At which biaxial strain in the (001) plane does the mean nearest-neighbour distance of Li2AlGaO4 (C2/m) reach 1.985 Å, within 0.001 Å? This is determined by calculations with PBE in VASP. Runs are possible only at the following settings: 0, +1, +2 and +3 %.

A first run at 0 % gives 1.993 Å.

+2 % was chosen next, because the first run, made at one end of the range, had given a value that was too high and left settings on only one side. It gave 1.985 Å. This is within the tolerance, and the search ends.